Goal: a mean nearest-neighbour distance of 1.8822 Å (tolerance 0.0008 Å) for AlInCu2O4 (P-3m1), by adjusting the thickness of a film with (10-10) faces. Method: r2SCAN in the unnamed code. I can only run calculations at the following settings: 5.3, 8, 10.6 and 13.3 Å.

Starting point: 8 Å, result 1.8805 Å.

The value is below the target. To find the direction, I tried 10.6 Å, which gave 1.8826 Å.

The result lies within the tolerance of the target, so no further runs are needed.